Take CdZnS2 (P-4m2). We change its pressure until the lattice parameter c is 5.6954 Å, within 0.0060 Å. The calculations are PBE+D3, done in CP2K 2026.2. The catch is that runs exist for 0, 1.5, 3 and 4.5 GPa and for nothing in between.

At 0 GPa, the first run gives 5.7147 Å.
The value came out too high. What we know is that pressure usually shortens the lattice parameters. So 3 GPa is the sensible next step. It gives 5.6525 Å.
From a straight line through the last two runs, the target sits at roughly 0.9 GPa. Running at 1.5 GPa, the closest option, gives 5.6822 Å.
The target 5.6954 Å lies between the results for 0 GPa and 1.5 GPa. These two are neighbours among the settings. Neither result is within the tolerance. The closest is 1.5 GPa, with 5.6822 Å. A straight line between the two results reaches the target at about 0.9 GPa.